This workflow looks for the thickness of a hydrogen-capped film with (111) faces that brings the minimum direct gap of Si (diamond) to 1.84 eV, with a tolerance of 0.01 eV. The calculations use revPBE in ABINIT 10.8.3. The calculations start from structures that were relaxed earlier with PBEsol. The set of settings for which runs can be carried out is fixed to 9.4, 12.6, 15.7 and 18.8 Å.

The search starts at 18.8 Å, where the result is 1.66 eV. The first run used the setting at one end of the available range, and its result was too low. Only settings on one side of it remain, so the next run uses 15.7 Å, which gives 1.69 eV. Since the result moved toward the target but fell short, the next setting is 12.6 Å, further in the same direction. It gives 1.75 eV. The change was in the right direction but too small. Moving further, to 9.4 Å, gives 1.84 eV. That is close enough to the target of 1.84 eV, and the search stops after four runs.